For SiSn3O8 (R-3), the biaxial strain in the (0001) plane is varied until the minimum direct gap comes to 2.572 eV within 0.020 eV. Runs use VASP with mBJ. Crystal structures come from a prior relaxation with PBEsol. Runs are possible only at 0, +0.8, +1.6 and +2.4 %.

Starting at 0 %, the result is 2.686 eV. The first run used an end of the available range and gave a value above the target. Only settings on one side remain, so +1.6 % is run next. It gives 2.445 eV. Drawing a straight line through the last two runs puts the target at about +0.76 %. The run at +0.8 %, nearest to it, gives 2.564 eV. The target is met at +0.8 %, with 2.564 eV.